At which strain along [110] under uniaxial stress does the transverse strain of CuS (P4_2/mmc) come to -0.38 %, within 0.04 %? Calculations with MACE-MPA-0, carried out in MACE, are used to answer this. A run may be performed at each of the settings -1, -0.5, +0.5 and +1 %, but at no other setting.

The initial calculation at -0.5 % yields 0.21 %.
It is known that a crystal that is stretched in one direction usually shrinks across it. As the value so far is too high, the next setting lies on the side this indicates, and the run at +0.5 % gives -0.21 %.
Taking the last two runs and assuming a straight line, the target is expected near +0.90 %. The nearest possible setting is +1 %, and it gives -0.41 %.
The target is thus met within the tolerance, and the search concludes after three runs.